**Screening crystals that contain silicon for a chosen Debye temperature**

Which of 8 crystals that contain silicon has a Debye temperature of 416 K, within 9 K? The search answers this by calculating one candidate at a time with PET-OMat-S in UPET 0.3.1. The following table gives the mean atomic mass of each candidate, known beforehand.

| candidate | mean atomic mass (u) |
|---|---|
| Ni3SiSn3 (Cm) | 80.04 |
| Si2GeSn3N8 (Pm) | 42.64 |
| TiTaSi3Ge (C2) | 64.28 |
| Si5SnC6 (P31m) | 27.60 |
| NiPt3Si4 (Pm) | 94.53 |
| ZnSiSbAs (I2_12_12_1) | 72.54 |
| Co4SiGe7 (C2) | 64.35 |
| CaSi6 (Cmcm) | 29.80 |

The choice of candidates is guided by earlier results. For crystals that contain silicon, those with a higher mean atomic mass mostly have a lower Debye temperature.

1. The search starts with Ni3SiSn3. The result is 304 K.
2. The result is too low. So the search turns to a lower mean atomic mass. The choice is Co4SiGe7, at 64.35 u. Its result is 387 K.
3. By a straight line through the last two points, the target lies near a mean atomic mass of 58.87 u. Of the candidates left, TiTaSi3Ge is closest, with 64.28 u. It yields 519 K.

The search ends without a match. The results so far place the wanted mean atomic mass between 64.28 u and 64.35 u. None of the untried candidates has a mean atomic mass in that range. The closest result is that of Co4SiGe7, at 387 K. The search used three runs in total.